**The band gap of crystals of space group R-3: a search for a set value**

We search among 15 crystals of space group R-3 for one with a band gap of 4.68 eV. A difference of 0.30 eV is allowed. Each candidate is calculated in turn with HSE06 in VASP. We did not relax the structures again. They had been relaxed with PBEsol before.

We start from the mean atomic mass, which is known for all candidates:

| candidate | mean atomic mass (u) |
|---|---|
| AlGaF6 | 26.34 |
| Ti3VS6 | 38.69 |
| Ti3MnS6 | 39.09 |
| La2CrFeO6 | 48.17 |
| Li8PbO6 | 23.91 |
| Li2VSbO6 | 28.26 |
| Cr2Se3 | 68.18 |
| Ti3SiO8 | 24.97 |
| LiNbO3 | 29.57 |
| La2AlGaO6 | 47.05 |
| TiMnO3 | 30.16 |
| AlGaO3 | 28.94 |
| Li2NbBiO6 | 41.18 |
| Pd3PtAs8 | 92.81 |
| Na2MgC2O6 | 17.30 |

For crystals of space group R-3, earlier results link mean atomic mass and band gap. Where the mean atomic mass is higher, the band gap is mostly smaller. This helps us pick candidates.

First we calculate Cr2Se3. Its band gap is 0.00 eV. The result is too low. A crystal with a lower mean atomic mass should help. We choose Ti3VS6, at 38.69 u, and get 0.00 eV. The value is below the target. Next comes Na2MgC2O6, whose mean atomic mass is lower at 17.30 u. The result is 6.50 eV. A linear estimate through the two most recent results gives a mean atomic mass of about 23.29 u. Of the candidates still available, Li8PbO6 lies nearest at 23.91 u, and its result is 4.00 eV. The search is over, and it found nothing. By the results and the search rule, the mean atomic mass of the wanted crystal should be between 17.30 u and 23.91 u. No untried candidate has a value there. The best result was that of Li8PbO6, which gave 4.00 eV.